Which of 11 sheets that contain chlorine has a maximum atomic spin moment of 3.5 μB, within 0.1 μB? We calculate the maximum atomic spin moment candidate by candidate with rVV10 in the unnamed plane-wave code. The table below lists the mean nearest-neighbour distance of each candidate from earlier calculations.

| candidate | form | mean nearest-neighbour distance (Å) |
|---|---|---|
| MnCl3 | 2 layers | 2.29 |
| CrCl3 | single layer | 2.37 |
| CdNiCl4 | 2 layers | 2.48 |
| Cr3InCl4O4 | 2 layers | 2.15 |
| FeCl3 | 2 layers | 2.41 |
| NiIClO8 | 2 layers | 1.68 |
| MnFeCl4 | single layer | 2.51 |
| TiGaCl6 | 2 layers | 2.42 |
| MnNiBr2Cl2 | 2 layers | 2.52 |
| CrClO | 2 layers | 2.11 |
| MnZnCl4 | single layer | 2.51 |

Earlier results for sheets that contain chlorine show that those with a larger mean nearest-neighbour distance mostly have a larger maximum atomic spin moment. This guides the choice of the next candidate.

We start with CrClO. The calculation gives 2.4 μB.

To raise the result, we pick MnCl3, whose mean nearest-neighbour distance is larger at 2.29 Å. The calculation gives 3.4 μB.

The value meets the target of 3.5 μB within the tolerance, so this crystal is the one we want.